Which of 9 crystals of four elements has a maximum zone-centre phonon frequency without LO shift of 382 cm⁻¹, to within 9 cm⁻¹? We calculate the maximum zone-centre phonon frequency without LO shift with PBE in GPAW, one candidate at a time.

We start from values of bulk modulus that were already calculated for every candidate:

```
candidate           bulk modulus (GPa)
BaCaHf2O6 (Pmm2)                   144
NaCaLaBr6 (P312)                    20
Zn2HgTe2Se (I-4m2)                  44
TiPbTeO2 (P4/mmm)                   87
TiPbSO2 (P4/mmm)                   117
Cd3TeSeS (Imm2)                     44
Mg2ZnCdS4 (P3m1)                    57
LiAgBrCl (P4/mmm)                   35
Zn2HgSe2S (I-4m2)                   55
```

A useful guide comes from earlier results for crystals of four elements. Those with a higher bulk modulus mostly have a higher maximum zone-centre phonon frequency without LO shift, so we pick candidates with this in mind. First we calculate Cd3TeSeS and find 232 cm⁻¹. The result is below the target. We therefore try Mg2ZnCdS4, with a higher bulk modulus of 57 GPa, and obtain 384 cm⁻¹. The result for Mg2ZnCdS4, 384 cm⁻¹, meets the target. Two runs were needed in all.